Tuning the density of ZrHfO4 (P-4m2) by strain along [110] under uniaxial stress

The task is to find the strain along [110] under uniaxial stress at which ZrHfO4 (P-4m2) has a density of 8.223 g/cm³, to within 0.008 g/cm³. The calculations use PET-OMat-S+D3(BJ) in UPET. The choice of settings is limited to 0, +1, +2 and +3 %.

The first run, at 0 %, gives 8.272 g/cm³.

It is known that stretching a crystal usually lowers its density. The value so far is too high, so the next run uses +1 %, with a result of 8.222 g/cm³.

The value is close enough to the target, so the search ends after two runs.